### Adjusting the density of MoSiGe (I4mm) by strain along [001] under uniaxial stress

Using LDA in VASP 6.6.1, we look for the strain along [001] under uniaxial stress at which MoSiGe (I4mm) reaches a density of 7.929 g/cm³, allowing a deviation of 0.007 g/cm³. Runs exist for -1.5, -0.75, 0, +0.75 and +1.5 % and for no other settings, so the question has to be answered on this grid.

We start at +0.75 % and obtain 7.817 g/cm³.

As stretching a crystal usually lowers its density, and the present value is too low, the search moves towards 0 %. With this setting we obtain 7.851 g/cm³.

From a straight line through the two latest points, the target should lie near −1.72 %. The closest setting available, −1.5 %, yields 7.927 g/cm³.

This result is close enough to the target of 7.929 g/cm³, and the search stops after three runs.

Each run mentioned above appears in the table that follows, in the sequence in which it was carried out.

```
strain (%)  density (g/cm³)
0.75                  7.817
0                     7.851
−1.5                  7.927
```